For LiGaSe2 (R3m), we look for the thickness of a film with (11-20) faces giving an electron affinity of 4.47 eV, accepting results within 0.05 eV. The calculations use MS2 in GPAW 26.7.0. The geometries used here were obtained from an earlier relaxation with PBE. The permitted settings are fixed at 4.1, 6.1, 8.1 and 10.1 Å, and no other values can be requested.

The first run, at 8.1 Å, gives 4.27 eV.

The result falls short of the target. To establish the direction, a further run is made at 10.1 Å, returning 4.45 eV. This meets the target of 4.47 eV within the tolerance, which concludes the search.